### Share of Zn replaced by Cu and the maximum gap near the Fermi level of Zn4Te2SeS (Amm2)

The target was a maximum gap near the Fermi level of 0.26 eV, within 0.02 eV, for Zn4Te2SeS (Amm2), to be reached by choosing the share of Zn replaced by Cu. The calculations were done with WC in GPAW. All crystal structures came from an earlier relaxation with PBE. Only 0, 6.25, 12.5 and 25 % were available as settings for the runs.

The first calculation was done at 6.25 % and gave 0.49 eV. The result lay above the target, and a second point was needed to find the direction. At 12.5 % the value was 0.38 eV.

A straight line through the last two runs reached the target at about 19.3 %. The nearest available setting was 25 %, which gave 0.27 eV. The target of 0.26 eV was reached at 25 %, with 0.27 eV, after three runs.